The density of states near the Fermi level of NiPt3 (Cu3Au type) is to be brought to 1.062 states/eV per atom, within 0.020 states/eV per atom, by choosing the share of Pt replaced by Zn. The calculations use the unnamed code with PBEsol. Calculations can be done at 0, 4.17, 8.33 and 16.67 % and at no other setting.

The search begins at 0 %, with a result of 1.427 states/eV per atom. A value that is too high at the outermost setting leaves a single direction open. The search therefore continues with 4.17 % and obtains 1.399 states/eV per atom. Moving in the same direction, since the last step did not go far enough, the next run at 8.33 % yields 1.382 states/eV per atom. Since the last step fell short, the next run goes further, to 16.67 %, and gives 1.070 states/eV per atom. With this value the target of 1.062 states/eV per atom is met, and no further run is needed.